I looked for the biaxial strain in the (001) plane at which the elastic constant C33 of GaAlP2 (P-4m2) reaches 141 GPa, within 2 GPa, by calculating it with PBEsol in Quantum ESPRESSO. Only -2, -1, 0, +1 and +2 % can be used as settings.

I started at −2 %, which gives 150 GPa. First run: an extreme setting, and the value is too high. There is nothing further out in that direction, so the search moves the other way. −1 % gives 140 GPa. This is within the tolerance of the target, so I stopped the search here.